Tuning the minimum direct gap of MgGeN2 (R3m) through the biaxial strain in the (0001) plane

At which biaxial strain in the (0001) plane does the minimum direct gap of MgGeN2 (R3m) come to 0.67 eV, within 0.02 eV? This is determined here by calculations with r2SCAN+rVV10, carried out in VASP. The crystal structures used here had been relaxed beforehand with PBEsol. Runs can be performed at -1.5, -0.75, 0, +0.75 and +1.5 %, and at no settings in between.

Starting from 0 %, the first result is 0.60 eV. As the result is too low and the direction of change is not yet known, we try −1.5 % next and obtain 0.76 eV. A straight line through the last two runs reaches the target at about −0.66 %. The nearest available setting is −0.75 %, which gives 0.68 eV. Since this falls within the tolerance, the search is finished.